This search goes through 10 crystals of space group R3m looking for a minimum direct gap of 4.2 eV (tolerance 0.1 eV). Each candidate is calculated on its own, using LAK in VASP 6.6.1. Earlier calculations give the volume per atom for all candidates, collected in this table.

| candidate | volume per atom (Å³) |
|---|---|
| ZnHgSeS | 25.460 |
| SiSnC2 | 13.418 |
| LiBrO3 | 15.991 |
| MgZnO2 | 12.107 |
| Zn3AlInO6 | 11.811 |
| KBrO3 | 16.636 |
| ZnBiAsSe | 31.087 |
| NaGeNO | 17.715 |
| CuSiAsS | 19.857 |
| AlCuS2 | 19.215 |

Among crystals of space group R3m, a larger volume per atom mostly goes with a smaller minimum direct gap in earlier results. We use that to guide the choice.

Starting with ZnBiAsSe: 0.7 eV.

Too low, so we chose KBrO3, with a smaller volume per atom of 16.636 Å³. It gives 4.1 eV.

That settles it: this is the crystal we were looking for.